The question is which of 12 bismuth-doped crystals has a change in volume per atom of 4.4 %, within 0.2 %. Candidates were calculated one after another with r2SCAN using VASP.

The candidates are listed below together with their distance to the site's neighbours, as determined in earlier calculations.

| candidate | crystal structure | defect | mean distance to neighbours (Å) |
|---|---|---|---|
| Si2Ge3C | P3m1 | Bi-doped, cell of 24 atoms | 2.62 |
| NbTe2 | C2/m | Bi-doped, cell of 27 atoms | 2.93 |
| NiSi | P2_13 | Bi-doped, cell of 32 atoms | 2.81 |
| Hg4TeS3 | P-43m | Bi-doped, cell of 32 atoms | 2.78 |
| PbSnS2 | P4/mmm | Bi-doped, cell of 32 atoms | 2.88 |
| Si4Ge3Sn2C3 | P3m1 | Bi-doped, cell of 36 atoms | 2.42 |
| Cd3TeSe2 | P-3m1 | Bi-doped, cell of 24 atoms | 3.07 |
| Rb2PbCl6 | Fm-3m | Bi-doped, cell of 36 atoms | 2.60 |
| Zr2Hf2C3N | R-3m | Bi-doped, cell of 32 atoms | 2.46 |
| PbSe | rock salt | Bi-doped, cell of 32 atoms | 3.02 |
| MgTe | NiAs type | Bi-doped, cell of 48 atoms | 2.99 |
| Ti2NbN3 | I4/mmm | Bi-doped, cell of 30 atoms | 2.31 |

For bismuth-doped crystals, earlier results indicate that the change in volume per atom is mostly smaller where the distance to the site's neighbours is larger. This was taken into account when the candidates were chosen.

The search was begun with Bi-doped PbSe, for which -0.3 % was obtained. As the value fell short of the target, Bi-doped Zr2Hf2C3N, whose distance to the site's neighbours is smaller at 2.46 Å, was calculated next and gave 2.5 %. Too low a result led to the choice of a crystal with a smaller distance to the site's neighbours, namely Bi-doped Ti2NbN3 (2.31 Å), which yielded 4.4 %. This crystal is thus the one that was looked for, and no further candidates were calculated.